For TaNbP2 (Pmm2), which share of P replaced by C gives a density of 10.6 g/cm³, to within 0.1 g/cm³? Calculations with PET-OMat-S, run in UPET, will tell us. Calculations are possible at 0, 12.5, 62.5, 87.5 and 100 %, but not at any setting in between.

We start at 0 %, which gives 8.7 g/cm³.

At the extreme setting the value is too low. With no setting further out to try, the search has to continue on the opposite side, and 12.5 % is the next candidate. Its result is 8.8 g/cm³.

Not far enough yet, so the next run goes further, to 62.5 %. The result is 9.6 g/cm³.

The direction was right but the step too short, so we continue to 100 %, which gives 10.6 g/cm³.

As this falls within the tolerance, we stop the search, having made four runs in total.